Zn2SeS (P6_3mc): finding the thickness of a film with (10-10) faces that gives a chosen band gap

For Zn2SeS (P6_3mc), the band gap depends on the thickness of a film with (10-10) faces. Runs with LDA in CP2K are used to find where it equals 1.420 eV, within 0.010 eV. A separate relaxation with PBEsol supplied the crystal structures. Calculations can be run only at the settings 6.7, 10.1, 13.4 and 16.8 Å.

We begin at 13.4 Å. The result is 1.464 eV.

The first result is too high. A second run at 16.8 Å is needed to see the trend, and it gives 1.426 eV. This meets the target of 1.420 eV within the tolerance. The search stops after two runs.